Protocol: the share of Al replaced by Pb needed for a target distance to the site's neighbours of Al4CO4 (Cmc2_1)

I want to find the share of Al replaced by Pb at which Al4CO4 (Cmc2_1) has a distance to the site's neighbours of 1.8556 Å, within 0.0200 Å. For this, I run SevenNet-0 calculations in SevenNet 0.13.0. The set of settings I can compute is fixed to 0, 3.12, 6.25 and 12.5 %, and no other setting can be checked.

Run 1 is at 3.12 %. It gives 2.2975 Å. The result exceeds the target. To see which way to move, I make a second run at 6.25 %, which gives 2.3122 Å. I reverse the direction and run at 0 %. It yields 1.8523 Å. With this the target is met, and I close the search after three runs.